## Tuning the mean nearest-neighbour distance of SiGeO4 (Cmmm) by strain along [100] under uniaxial stress

For SiGeO4 (Cmmm), the strain along [100] under uniaxial stress is varied until the mean nearest-neighbour distance comes to 1.8094 Å within 0.0008 Å. Method: r2SCAN, program: VASP 6.6.1. Calculations can be carried out at 0, +1, +2 and +3 % and at no other settings.

At 0 %, 1.8041 Å is obtained. The value so far is too low. Since stretching a crystal usually moves its atoms apart, the next setting was taken on the side this indicates: +1 %, which gave 1.8094 Å. This is within the tolerance, and the search ends.